Strain along [001] under uniaxial stress needed for the target volume per atom of SnS2 (Fd-3m)

This report tracks a search for the strain along [001] under uniaxial stress that brings the volume per atom of SnS2 (Fd-3m) to 24.701 Å³ within 0.001 Å³, using CHGNet 0.3.0 in the chgnet package. At present, runs can be done only at -3.6, -2.4, -1.2 and 0 %.

We start at 0 % and obtain 24.842 Å³.

The value so far is too high. Since stretching a crystal usually gives it more volume, the next run used -2.4 %, which gave 24.701 Å³. The target, 24.701 Å³, is met within tolerance. Search complete.